## The minimum optical phonon frequency across crystals with the half-Heusler structure: finding a match

We search 14 crystals with the half-Heusler structure for a minimum optical phonon frequency of 188 cm⁻¹, allowing a deviation of 3 cm⁻¹. The calculations, one candidate at a time, use PBEsol in VASP. For every candidate the bulk modulus is known from earlier calculations, and the table below summarises these values.

```
candidate,bulk modulus (GPa)
YPtSb,110.5
LiGaAu,64.8
YPtAs,113.5
ZrRuTe,155.8
CsKTe,12.5
HfPdGe,151.1
MgPdBi,80.2
YPtBi,98.9
HfPtGe,166.4
ZrAlAu,128.6
TiIrSb,173.4
ZrPdGe,144.7
NbRuAs,203.0
LiCdAs,52.9
```

We can guide the search with a trend seen in earlier results for crystals with the half-Heusler structure: where the bulk modulus is higher, the minimum optical phonon frequency is mostly higher as well. The calculation for YPtBi, our first candidate, yields 116 cm⁻¹. Too low. A crystal with a higher bulk modulus should bring us closer, so we try NbRuAs with 203.0 GPa, which gives 202 cm⁻¹. From the last two results, a linear estimate gives a bulk modulus of roughly 186.1 GPa. Among the candidates left, TiIrSb is nearest with 173.4 GPa. The result is 195 cm⁻¹. A straight line through the last two results puts the target at a bulk modulus of about 143.8 GPa. Nearest remaining: ZrPdGe (144.7 GPa), which gives 188 cm⁻¹. This matches the target of 188 cm⁻¹, so the search stops after four runs.